The aim was to find, among 11 crystals of two elements, one whose elastic constant C44 is 21.0 GPa to within 4.0 GPa. I used PET-OMat-S in UPET and calculated one candidate at a time.

Values of the volume per atom from earlier calculations are available for all candidates. They are listed here.

| candidate | structure | volume per atom (Å³) |
|---|---|---|
| MnRu3 | R-3m | 14.0 |
| Co2Sb | P4/nmm | 14.6 |
| ThCo2 | P6/mmm | 17.9 |
| TiRe2 | P6_3/mmc | 16.4 |
| ZrAl8 | I4/mmm | 17.1 |
| LaC2 | I4/mmm | 17.1 |
| BaSe | rock salt | 37.4 |
| Ag3Rh | P-6m2 | 16.7 |
| LiPt7 | Fm-3m | 15.1 |
| CoCu3 | P4/mmm | 11.6 |
| GaRu3 | I4/mmm | 14.0 |

I relied on a trend seen in earlier results for crystals of two elements: where the volume per atom is larger, the elastic constant C44 mostly falls. For the first candidate, CoCu3, the elastic constant C44 is 97.0 GPa. The result lies above the target, so the next candidate was ZrAl8, with a larger volume per atom of 17.1 Å³. Its result is 32.9 GPa. A straight line through the last two results puts the target at a volume per atom of about 18.1 Å³. Of the remaining candidates, ThCo2 comes nearest, at 17.9 Å³. It gives 21.4 GPa. So this is the crystal that the search was meant to find, reached after three runs.